# Finding the biaxial strain in the (001) plane that gives Si3SnO8 (Immm) a chosen mean nearest-neighbour distance

The aim is to find the biaxial strain in the (001) plane giving Si3SnO8 (Immm) a mean nearest-neighbour distance of 1.84 Å, accurate to 0.01 Å. Each run is a rigid-ion Morse calculation in LAMMPS 22 Jul 2025. We can run calculations at -3, -2, -1 and 0 % and at no other settings.

A first calculation at -1 % yields 1.82 Å.

So far the result is too low, and we know that stretching a crystal usually moves its atoms apart. That points to 0 % as the next setting. It gives 1.84 Å. The result lies within the tolerance, which ends the search after two runs.